The question is at which share of V replaced by Zn the formation energy of ZrV2 (cubic Laves) comes to −0.223 eV/atom to within 0.020 eV/atom. It is answered by calculations with PBE in SIESTA 5.4.2. No setting other than 0, 25, 50, 75 and 100 % can be used in the runs.

The first run is made at 50 % and gives −0.125 eV/atom.

This is too high. As the direction is not yet known, a second run is made at 25 %, giving −0.044 eV/atom.

A straight line through the last two runs reaches the target at about 80 %. The nearest available setting is 75 %, which gives −0.209 eV/atom.

This meets the target of −0.223 eV/atom within the tolerance, and the search stops here.